The task: find the strain along [001] under uniaxial stress at which FeNiPdPt (Pmmm) has a transverse strain of -0.7 %, to within 0.1 %. Each run is a PBE calculation in VASP 6.6.1. The choice is limited to -2, -1, +1 and +2 %, the only settings at which runs can be made.

A first run at -2 % gives 0.8 %.

Because a crystal that is stretched in one direction usually shrinks across it, a value that is too high points to +1 %. That run gives -0.4 %.

A straight line through the last two runs reaches the target at about +1.7 %. The nearest available setting is +2 %, which gives -0.7 %.

The result is within the tolerance, so no more runs are needed. The search took three runs.